For Sr6GaN5 (P6_3/mcm), I determine with PBEsol calculations in VASP 6.6.1 the biaxial strain in the (0001) plane at which the minimum direct gap comes to 0.27 eV within 0.01 eV. Only the settings 0, +1, +2 and +3 % could be computed, so the answer has to be chosen from among them.

I begin at 0 %, where I find 0.24 eV. I began at an extreme of the setting range and obtained a value below the target. That left settings on one side only, and I continued with +2 %, which yielded 0.30 eV. Following a straight line through the last two runs, the target should lie near +1.0 %. The nearest available setting, +1 %, gives 0.27 eV. This is close enough to 0.27 eV to meet the tolerance, and I stopped there.